## Selecting a crystal by density of states near the Fermi level among crystals that contain tantalum

PBEsol calculations in SIESTA 5.4.2 are run one candidate at a time to find which of 9 crystals that contain tantalum has a density of states near the Fermi level of 0.92 states/eV per atom, within 0.02 states/eV per atom. From earlier calculations, the volume per atom is known for every candidate:

```
candidate,structure,volume per atom (Å³)
ZrTi2TaSi4,Pm,15.38
TaGeSnC,Pmm2,19.46
TiTaNbMo3,Cmm2,16.12
TaSiC,P3_212,11.82
TiTaC2,P4/mmm,10.52
TaNbS8,P422,18.33
TaSiGe,Fdd2,15.23
BaTa2PbO6,P4/mmm,13.38
Ta2I,C2/m,20.85
```

For crystals that contain tantalum, earlier results indicate that the density of states near the Fermi level is mostly higher where the volume per atom is larger, which informs the choice of candidate.

For the first candidate, TaSiGe, the result is 0.33 states/eV per atom. Ta2I follows, as its volume per atom of 20.85 Å³ is larger and the last result was too low. The result is 0.91 states/eV per atom. With the target of 0.92 states/eV per atom met within the tolerance, this crystal is the one that was looked for.